Picking out one of the crystals of space group Pm by its refractive index

Our goal is a refractive index of 1.517, within 0.040, among 9 crystals of space group Pm. We compute the refractive index of one candidate after another with r2SCAN+D3(BJ) in the unnamed plane-wave code. All structures here are relaxed beforehand with r2SCAN. Earlier calculations give the band gap of each candidate:

```
candidate     band gap (eV)
Cs2AsPH4O8            5.112
YScAlGaN4             2.234
ScAl2GaN4             3.724
Y2ScGaN4              2.007
Mg4ClF7               5.136
Cs4Sn4BrCl11          3.373
Ca4ClF7               6.634
Cs4Sn4Br5Cl7          3.232
Ba4ClF7               6.717
```

For crystals of space group Pm, earlier results link a larger band gap to a lower refractive index in most cases. We let this steer the search. Our first choice, YScAlGaN4, yields 2.399. The value is too high. Next comes Ca4ClF7, whose band gap of 6.634 eV is larger, and it gives 1.515. This is the crystal we are looking for, so the search stops here.